Task: find the share of Sc replaced by Y at which ScN (rock salt) has a lattice parameter a of 4.7187 Å ± 0.0200 Å, using r2SCAN+rVV10 in VASP. No setting other than 0, 25, 50, 75 and 100 % can be run.

At 0 %, the first result is 4.5014 Å. With the starting setting at one end of the range giving too low a value, all remaining candidates lie on one side. Running 50 % gives 4.7138 Å. That meets the target 4.7187 Å within the tolerance. Search complete after two runs.